**Setting the thickness of a film with (001) faces to reach a target mean nearest-neighbour distance in PtAs2 (C2/m)**

We sought the thickness of a film with (001) faces at which the mean nearest-neighbour distance of PtAs2 (C2/m) reaches 2.475 Å, within 0.002 Å. The mean nearest-neighbour distance was calculated with PBEsol in GPAW 26.7.0. Only 5.5, 11, 16.6 and 22.1 Å are available as settings for the runs.

The first run, at 22.1 Å, gives 2.513 Å.

The result of the first run was too high. That run used a setting at the end of the range, so only one side was left to search. With 16.6 Å, the value was 2.506 Å.

The target was not yet reached, so we went on to 11 Å. It gives 2.494 Å.

The value moved toward the target but did not reach it. The next run, at 5.5 Å, gives 2.476 Å.

The result is close enough to 2.475 Å, so no further runs were needed.